Which of these 12 crystals of three elements has a maximum zone-centre phonon frequency without LO shift of 448 cm⁻¹, within 20 cm⁻¹? I calculated the maximum zone-centre phonon frequency without LO shift with MACE-MPA-0+D3(BJ) in MACE, one candidate at a time.

The table below gives the volume per atom of each candidate, taken from earlier calculations.

\begin{tabular}{lr}
\hline
candidate & volume per atom (Å³) \\
\hline
NbCuS3 (R3c) & 17.8 \\
Al4GaAs5 (I-4) & 22.8 \\
AsPO4 (Pnma) & 12.9 \\
LiBiCl4 (C2/m) & 25.5 \\
In4Se3S (P3m1) & 29.5 \\
Zr2SeS3 (P-3m1) & 22.8 \\
Al5As3P2 (R3m) & 21.7 \\
LaTaO4 (P-4m2) & 12.4 \\
Cs3AgO (P6\_3/mmc) & 37.8 \\
LuNbO4 (P-4m2) & 11.1 \\
Ga3In5Te8 (P3m1) & 32.8 \\
Hf5SeS9 (P3m1) & 21.8 \\
\hline
\end{tabular}

Among crystals of three elements, a larger volume per atom has mostly gone with a lower maximum zone-centre phonon frequency without LO shift in earlier results, so I let that guide which candidate to try. For Cs3AgO, the first one I calculated, the maximum zone-centre phonon frequency without LO shift is 289 cm⁻¹. Too low. I moved to Ga3In5Te8, whose volume per atom is smaller at 32.8 Å³, and got 232 cm⁻¹. The result for Ga3In5Te8 moved away from the target, against the rule of thumb, so volume per atom is not all that counts. I continued the search. Since the result is below the target, I picked LiBiCl4, with a smaller volume per atom of 25.5 Å³. Its result is 282 cm⁻¹. Since the result is below the target, I picked Al5As3P2, with a smaller volume per atom of 21.7 Å³. Its result is 436 cm⁻¹. That matches the target of 448 cm⁻¹ within the tolerance, so this crystal is the one, found after four runs.